Band gap of WTeSe (P-6m2) as a function of biaxial strain in the (0001) plane

We look for the biaxial strain in the (0001) plane that gives WTeSe (P-6m2) a band gap of 0.716 eV, to within 0.001 eV. Each run is an LDA calculation in Quantum ESPRESSO 7.5. Each crystal structure was first relaxed with rev-vdW-DF2, then used in these calculations. The choice of settings is fixed. Calculations can be done at -1, -0.5, 0, +0.5 and +1 %, and at no other values.

First try: 0 %. This gives 0.649 eV. Below target. To learn which way to move, a second run is made at +0.5 %. It gives 0.591 eV. By a straight line through the last two points, the target lies at about -0.58 %. The run at -0.5 %, the nearest setting, gives 0.712 eV. Closer, but not there. A run further on, at -1 %, gives 0.715 eV. The result matches 0.716 eV within the tolerance. We stop here.